The aim is to find the biaxial strain in its plane at which the band gap of ZrS2 (single layer) reaches 1.475 eV, to within 0.020 eV. Calculations with r2SCAN in VASP are used for this. The choice of setting is confined to -1.5, -0.75, 0, +0.75 and +1.5 %.

The search starts at 0 %, which gives 1.576 eV.

This lies above the target, and one point gives no direction. A second run at -1.5 % returns 1.394 eV.

The straight line through the two most recent runs meets the target at about -0.83 %. At -0.75 %, the nearest setting, the result is 1.488 eV.

That is close enough to 1.475 eV, and the search finishes here.